We look for the share of I replaced by Br at which RbI (rock salt) has a lattice parameter a of 7.30 Å, within 0.02 Å, using PET-OMAD-S calculations in UPET. Calculations are available only at the following settings: 0, 25, 50, 75 and 100 %.

The search begins at 75 %, with a result of 6.98 Å. The value is below the target, but the direction is not yet known, so we try 50 %. This gives 7.10 Å. Drawing a straight line through the last two results puts the target near 8 %. At the nearest setting, 0 %, the result is 7.29 Å. Here the result meets the tolerance, and the search ends.